The aim was to find the biaxial strain in the (11-20) plane at which the mean nearest-neighbour distance of HgZnTe2 (R3m) reached 2.767 Å, within 0.003 Å. Calculations with PBE in VASP were used. Runs were possible only at 0, +1.2, +2.4 and +3.6 %.

Run 1 was made at 0 % and gave 2.732 Å. The value so far was too low. Since stretching a crystal usually moves its atoms apart, the next run used +2.4 %, which gave 2.759 Å.

A straight line through the last two runs reached the target at about +3.1 %. The nearest available setting, +3.6 %, gave 2.773 Å. No setting met the tolerance. The target of 2.767 Å lay between the results for +2.4 % and +3.6 %, two neighbouring settings, but neither result came within the tolerance. The closest was +3.6 %, at 2.773 Å. A linear interpolation between the two results reached the target at about +3.1 %.